A chosen longitudinal speed of sound sought among crystals with the antifluorite structure

For 8 crystals with the antifluorite structure, the aim was to find one with a longitudinal speed of sound of 3.7 km/s, within 0.1 km/s. The longitudinal speed of sound was obtained one candidate at a time, with optB86b-vdW in VASP 6.6.1.

Below, each candidate is given with its mean atomic mass, which was known in advance.

```
candidate  mean atomic mass (u)
Rh2Sb                       109
Al2Ru                        52
Co2P                         50
Al2Ni                        38
Ga2Pt                       112
Al2Cu                        39
Ga2Au                       112
Rh2As                        94
```

Earlier results for crystals with the antifluorite structure show that those with a higher mean atomic mass mostly have a lower longitudinal speed of sound, and this was used to guide the choice of candidates.

First, Rh2Sb was calculated, with a result of 4.9 km/s. The result exceeded the target, and Ga2Pt, whose mean atomic mass was 112 u, was chosen for its higher mean atomic mass. It gave 3.7 km/s. The target of 3.7 km/s is met within the tolerance, so this crystal is the one that was sought.